The aim is to find, among 10 crystals of space group R-3, a crystal whose minimum direct gap is 2.950 eV to within 0.090 eV. Candidates are calculated one after another using PW91 in GPAW. The structures used here are those obtained from an earlier relaxation with PBEsol.

Known values of mean atomic mass for the candidates are listed in the following table.

| candidate | mean atomic mass (u) |
|---|---|
| SiPbB2O6 | 35.29 |
| AlGaO3 | 28.94 |
| La4Ti3O12 | 46.91 |
| TiHgB2O6 | 36.61 |
| GaInO3 | 46.51 |
| SnPbB2O6 | 44.35 |
| TaNbAg2O6 | 58.56 |
| Li2TaSbO6 | 41.26 |
| Li2TaAsO6 | 36.57 |
| GePbB2O6 | 39.74 |

Earlier results for crystals of space group R-3 show that those with a higher mean atomic mass mostly have a smaller minimum direct gap. This relation guides the choice of the next candidate.

1. The first candidate is Li2TaAsO6, with a minimum direct gap of 3.255 eV.
2. The value lies above the target. Moving to a higher mean atomic mass, the next choice is GePbB2O6 (mean atomic mass: 39.74 u), with the result 4.304 eV.
3. For GePbB2O6, the result departs from the target despite the trend, which indicates that factors other than mean atomic mass play a part. The search goes on. Since the value exceeds the target, the next candidate has a higher mean atomic mass. This is La4Ti3O12 (46.91 u), which yields 3.009 eV.

This is the crystal that was sought, and the search ends here.